Mean nearest-neighbour distance as a selection criterion for crystals of space group R-3m

A mean nearest-neighbour distance of 2.734 Å, within 0.030 Å, is the target of this search among 14 crystals of space group R-3m. For each candidate, the mean nearest-neighbour distance is obtained from a separate r2SCAN calculation in VASP 6.6.1. For all candidates, the mean atomic mass is available in advance, as listed below.

<table>
<tr><th>candidate</th><th>mean atomic mass (u)</th></tr>
<tr><td>CdPb3Te2S2</td><td>132</td></tr>
<tr><td>CuIr</td><td>128</td></tr>
<tr><td>InP3</td><td>52</td></tr>
<tr><td>TlAsS2</td><td>86</td></tr>
<tr><td>KYO2</td><td>40</td></tr>
<tr><td>Li5Cl2F3</td><td>16</td></tr>
<tr><td>Cs4CdNi3F12</td><td>52</td></tr>
<tr><td>In2TeN</td><td>93</td></tr>
<tr><td>W2SiC</td><td>102</td></tr>
<tr><td>GaBiN2</td><td>77</td></tr>
<tr><td>CaPt4O8</td><td>73</td></tr>
<tr><td>NbAg</td><td>100</td></tr>
<tr><td>CdSn2As2</td><td>100</td></tr>
<tr><td>ScAlGeO</td><td>40</td></tr>
</table>

Among crystals of space group R-3m, earlier results show that the mean nearest-neighbour distance is mostly larger where the mean atomic mass is higher. The candidates are chosen with this in mind.

The first candidate is NbAg, for which a mean nearest-neighbour distance of 2.832 Å is obtained. This result is above the target, so a crystal with a lower mean atomic mass is taken next: TlAsS2, whose mean atomic mass is 86 u. It gives 2.739 Å. This is within the tolerance around the target of 2.734 Å, so this crystal is the one sought. The search is ended after two runs.